Search over biaxial strain in the (001) plane for Ti8CN3 (C222): the density should come to 4.578 g/cm³ within 0.008 g/cm³. Calculations: PET-MAD-S 1.6, UPET. Runs are limited to 0, +1, +2 and +3 %.

The first run, at 0 %, gives 4.741 g/cm³. The last result is too high, and stretching a crystal usually lowers its density. The next run therefore uses +2 % and gives 4.628 g/cm³. Drawing a straight line through the last two results gives about +2.9 %. +3 % is the nearest setting and yields 4.573 g/cm³. This meets the target within the tolerance, and no further runs are needed.

The full set of runs follows, in order of execution.

```
strain (%)  density (g/cm³)
0                     4.741
2                     4.628
3                     4.573
```